Exercise: at which biaxial strain in the (11-20) plane does the strain normal to the plane of Lu2YScO6 (R3) reach -0.673 %, within 0.060 %? We answer this with calculations using PBEsol in VASP. A calculation is possible at -1, -0.5, +0.5 and +1 %, but at no other setting.

The first run is at -1 %. It gives 0.645 %. We have a value that is too high. It is known that a crystal that is stretched in a plane usually gets thinner across it. This points to +0.5 % as the next setting. That run gives -0.319 %. A linear estimate from the last two runs gives about +1.05 %. The nearest available setting is +1 %. There we get -0.634 %. The result lies within the tolerance. We are done after three runs.

The table below lists all runs described above, in the order in which they were made.

```
strain (%)  normal strain (%)
-1                      0.645
0.5                    -0.319
1                      -0.634
```